## Picking one of the films with (11-20) faces by its ionisation energy

Question: which of 10 films with (11-20) faces reaches an ionisation energy of 4.4 eV, within 0.1 eV? Candidates are taken one by one and calculated with rev-vdW-DF2 in VASP. Before these calculations, the structures had been relaxed with PBE.

From previous calculations, the band gaps of the candidates are:

| candidate | crystal structure | film | band gap (eV) |
|---|---|---|---|
| In2CS(11-20) | R3m | 7.7 Å | 0.51 |
| AlIn2AsP2(11-20) | P3m1 | 10.4 Å | 1.10 |
| Mg2GeSe3(11-20) | P-3m1 | 7.9 Å | 1.21 |
| SiGe2Sn(11-20) | R3m | 4.2 Å, H-capped | 1.71 |
| Al5As4P(11-20) | R3m | 8.0 Å | 1.21 |
| Cd3SeS2(11-20) | P3m1 | 8.5 Å | 1.44 |
| CaCuP(11-20) | P6_3/mmc | 6.1 Å | 0.46 |
| Zn2SeS(11-20) | R3m | 4.0 Å | 2.47 |
| GeTe(11-20) | – | 13 Å, Ge at the surface | 0.65 |
| ZnTe(11-20) | wurtzite | 8.7 Å | 1.88 |

The choice is guided by a trend seen earlier for films with (11-20) faces. Those with a larger band gap mostly show a higher ionisation energy.

1. First calculated: SiGe2Sn(11-20), giving 5.1 eV.
2. Too high, so a smaller band gap is wanted next. GeTe(11-20), with 0.65 eV, gives 5.0 eV.
3. The result is too high. We move to a crystal with a smaller band gap, CaCuP(11-20) (0.46 eV), which gives 4.4 eV.

This crystal is the one that was looked for, so the search stops here.